Which of the crystals of two elements has the wanted density

Question: which of 12 crystals of two elements has a density of 4.9 g/cm³, within 0.1 g/cm³? The density is calculated with revPBE+D4 in VASP 6.6.1, one candidate at a time. Each candidate's mean atomic mass is known beforehand and listed below.

<table>
<tr><th>candidate</th><th>mean atomic mass (u)</th></tr>
<tr><td>SnO2 (Pa-3)</td><td>50.2</td></tr>
<tr><td>AlN (rock salt)</td><td>20.5</td></tr>
<tr><td>CoO (rock salt)</td><td>37.5</td></tr>
<tr><td>CO2 (I-42d)</td><td>14.7</td></tr>
<tr><td>AlFe (CsCl type)</td><td>41.4</td></tr>
<tr><td>WC (rock salt)</td><td>97.9</td></tr>
<tr><td>MnS (zinc blende)</td><td>43.5</td></tr>
<tr><td>TiO2 (I4_1/amd)</td><td>26.6</td></tr>
<tr><td>MoSi2 (P6_222)</td><td>50.7</td></tr>
<tr><td>SnTe (rock salt)</td><td>123.2</td></tr>
<tr><td>SnSe2 (CdI2 type)</td><td>92.2</td></tr>
<tr><td>Ni2Si (P6_3/mmc)</td><td>48.5</td></tr>
</table>

Since a higher mean atomic mass has mostly meant a higher density for crystals of two elements in earlier results, the next candidate is picked by its mean atomic mass.

Starting with WC, the calculated density is 15.9 g/cm³. The result is too high. Next comes CO2, whose mean atomic mass is lower (14.7 u). It gives 3.2 g/cm³. A straight line through the two latest results reaches the target at a mean atomic mass of about 25.8 u. Next is TiO2, the closest left at 26.6 u, giving 3.9 g/cm³. Linear estimate: a mean atomic mass of about 43.6 u. Nearest remaining candidate MnS (43.5 u), result 4.9 g/cm³. That matches the target of 4.9 g/cm³, so this is the crystal sought, found after four runs.